# Tuning the pressure to reach a chosen lattice parameter c in YNbO4 (P-4m2)

Take YNbO4 (P-4m2). We change its pressure until the lattice parameter c is 5.2951 Å, within 0.0100 Å. The calculations are SevenNet-l3i5, done in SevenNet. There are runs at 0, 3, 6 and 12 GPa. Those are the only settings we can use.

Start with 0 GPa. The value comes out at 5.4247 Å. The value came out too high. What we know is that pressure usually shortens the lattice parameters. So 3 GPa is the sensible next step. It gives 5.3662 Å. Use the last two points for a linear estimate. That gives about 6.6 GPa. The available setting nearest to it is 6 GPa, with 5.3259 Å. Still short of the target, though moving the right way. At 12 GPa we get 5.2735 Å. Look at 6 GPa and 12 GPa, which sit next to each other. The target 5.2951 Å falls between their results. But neither one is close enough. Of the two, 12 GPa comes closest, at 5.2735 Å. Drawing a line between them, we would hit the target near 9.5 GPa.